Here the search runs over crystals, not settings: 12 crystals that contain tin, each calculated in turn with PBEsol in GPAW 26.7.0, until one has a bulk modulus of 169 GPa within 6 GPa.

Earlier calculations give the volume per atom of each candidate:

| candidate | structure | volume per atom (Å³) |
|---|---|---|
| Cs4SnS4 | P-43m | 36.88 |
| Si5GeSn3C9 | P31m | 12.33 |
| GeSnTe2 | Pm | 28.89 |
| SnSiO3 | R3m | 10.04 |
| Si3SnC4 | P3m1 | 11.69 |
| Sc3SnC | Pm-3m | 17.98 |
| SiGe3Sn2 | Cm | 26.03 |
| ZrPtSn | half-Heusler | 21.14 |
| Fe3Sn | Cu3Au type | 13.17 |
| GeSnTeSe | Pmm2 | 27.34 |
| SnPbC2 | P-4m2 | 16.98 |
| Tl4SnS4 | P-43m | 28.33 |

In earlier results for crystals that contain tin, the bulk modulus mostly falls as the volume per atom rises, so a larger volume per atom points to a lower bulk modulus. This guides our choice. First comes Si5GeSn3C9: 181 GPa. To come down, we choose Fe3Sn, whose volume per atom is larger, at 13.17 Å³. Its result is 171 GPa. That is close enough to the target of 169 GPa, so this crystal is the answer.